Search for a target elastic constant C44 in a set of crystals of three elements

Among 12 crystals of three elements, a crystal with an elastic constant C44 of 13 GPa, within 3 GPa, is sought. The candidates are calculated individually with MACE-MPA-0 in MACE. The table below lists the volume per atom of each candidate, taken from previous calculations.

```
candidate  structure  volume per atom (Å³)
KTe2O6         Fd-3m                16.082
LiAlO2        P4/mmm                 7.790
Ta4CN3         P-3m1                10.824
Si5Ge5C2        P3m1                18.043
Zr7Pb2O16        R-3                13.335
Ta2Co3Si4      P-3m1                14.417
TaSiP         P4/nmm                14.917
Al8AsP7           R3                19.571
CdGeN2          P3m1                14.002
CoWGe         P3_112                13.381
NiPtSi         P-62m                13.287
Rb6PbO5         I4mm                22.462
```

Earlier results for crystals of three elements show that those with a larger volume per atom mostly have a lower elastic constant C44. This relation guides the choice of the next candidate.

1. NiPtSi is calculated first. Its elastic constant C44 is 78 GPa.
2. Since the value exceeds the target, the next candidate has a larger volume per atom. This is Si5Ge5C2 (18.043 Å³), which yields 35 GPa.
3. A linear estimate places the target at a volume per atom of about 20.476 Å³. The closest remaining choice, Al8AsP7 with 19.571 Å³, returns 39 GPa.
4. The result for Al8AsP7 moved away from the target, contrary to the rule of thumb, so volume per atom is not all that matters. The search continues. Being too high, the last result points to a larger volume per atom. Rb6PbO5, with 22.462 Å³, is calculated next and gives 14 GPa.

This is the crystal that was sought, and the search ends here.